Which of 11 crystals of space group Cm that contain selenium reaches a formation energy of −0.5142 eV/atom, within 0.0200 eV/atom? PET-OMAD-S+D3(BJ) calculations in UPET 0.3.1 test one candidate at a time.

From earlier calculations, the candidates have the following mean nearest-neighbour distances:

| candidate | mean nearest-neighbour distance (Å) |
|---|---|
| W3SeS5 | 2.400 |
| GeSnBi4Se8 | 2.803 |
| MoSeS | 2.420 |
| W4Te3Se5 | 2.561 |
| Zn6Se5S | 2.373 |
| Al3Se2S | 2.366 |
| W3MoSe2S6 | 2.405 |
| ZnCdSe2 | 2.465 |
| ZnCd3Se4 | 2.512 |
| MoTeSe | 2.568 |
| BiSb5Te6Se3 | 2.954 |

Among crystals of space group Cm that contain selenium, those whose mean nearest-neighbour distance is larger have mostly shown a higher formation energy in earlier results. The search uses this as a guide. The first candidate, MoSeS, gives −0.8927 eV/atom. The result is too low. Next comes GeSnBi4Se8, whose mean nearest-neighbour distance is larger (2.803 Å). It gives −0.3572 eV/atom. To come down, the next choice is MoTeSe, whose mean nearest-neighbour distance of 2.568 Å is smaller. It gives −0.4570 eV/atom. This is too high. The next candidate should have a smaller mean nearest-neighbour distance. ZnCd3Se4, at 2.512 Å, gives −0.4972 eV/atom. This crystal is the one the search was looking for.